Strain along [110] under uniaxial stress needed for a given volume per atom in Co4Ni5Mo3 (P4/mmm)

For Co4Ni5Mo3 (P4/mmm), the aim is to locate the strain along [110] under uniaxial stress at which the volume per atom equals 11.443 Å³ within 0.005 Å³. The runs below were done with r2SCAN in VASP. Calculations for this entry are available only at -2.25, -1.5, -0.75 and 0 %.

The search begins at 0 %, where the result is 11.475 Å³. So far the result is too high. It is known that stretching a crystal usually gives it more volume, so -1.5 % is the natural next step, and it gives 11.411 Å³. Taking a straight line through the previous two runs, the target falls at about -0.75 %, and the closest setting that can be used, -0.75 %, produces 11.444 Å³. This result lies within the tolerance, and the search ends.